Our question is this: which thickness of a film with (11-20) faces brings the surface energy of AlBSbN (R3m) to 0.37 J/m², to within 0.01 J/m²? To find out, we run calculations with PET-OMat-S in UPET. Only the settings 5.1, 6.8, 8.5 and 10.2 Å can be used for the runs, so we have to pick from this list.

We start at 6.8 Å and get 0.41 J/m².

The result is too high, but a single run does not show which way to move. A second run at 5.1 Å gives 0.56 J/m².

The last change went in the wrong direction. On the other side, at 8.5 Å, the result is 0.37 J/m².

This falls within the tolerance, so the search is finished.

The runs described so far are gathered in the table below, from first to last.

| thickness (Å) | surface energy (J/m²) |
|---|---|
| 6.8 | 0.41 |
| 5.1 | 0.56 |
| 8.5 | 0.37 |